# A target band gap among crystals that contain hydrogen

One candidate at a time, the band gap of 9 crystals that contain hydrogen is calculated with TASK in VASP until one comes to 2.393 eV within 0.200 eV. Structures come from an earlier relaxation with HSE06+D3. Each candidate's mean atomic mass is known in advance:

```
candidate         mean atomic mass (u)
PH2SeC8F3 (P-1)                     18
H5C9SClO (P-1)                      12
Te6H2C7 (P-1)                       57
ZnH6C2 (P2_1/c)                     11
H4C9N2O (C2/m)                      10
TeH6C8 (P2_1)                       15
H4CN2O (P-42_1m)                     8
H4CN2O (Pnma)                        8
PH2C8OF3 (P-1)                      13
```

Earlier results suggest that, within crystals that contain hydrogen, the band gap is mostly smaller where the mean atomic mass is higher. This informs the next choice.

The first candidate is ZnH6C2, with a band gap of 6.209 eV. As the value is above the target, PH2SeC8F3 is chosen next for its higher mean atomic mass of 18 u. It yields 1.922 eV. Drawing a straight line through the last two points gives a mean atomic mass of roughly 17 u. Nearest among the rest is TeH6C8 (15 u), yielding 2.513 eV. Target met: TeH6C8 gives 2.513 eV, after three runs in all.